**Search over biaxial strain in the (100) plane for the mean nearest-neighbour distance of Al2CuRu (P4/mmm)**

Search over biaxial strain in the (100) plane for Al2CuRu (P4/mmm). Target mean nearest-neighbour distance: 2.5754 Å ± 0.0010 Å. Method PET-OMat-S, program UPET. The available settings are -3, -2, -1 and 0 %, and no others can be run.

At -2 % the result is 2.5719 Å.

As stretching a crystal usually moves its atoms apart, a value that is too low calls for a step toward -1 %. That run gives 2.5781 Å.

No setting meets the target. -2 % and -1 % are neighbours, and 2.5754 Å lies between their results, but neither result is within tolerance. The closest is -1 % at 2.5781 Å. A straight line between the two results reaches 2.5754 Å at about -1.4 %.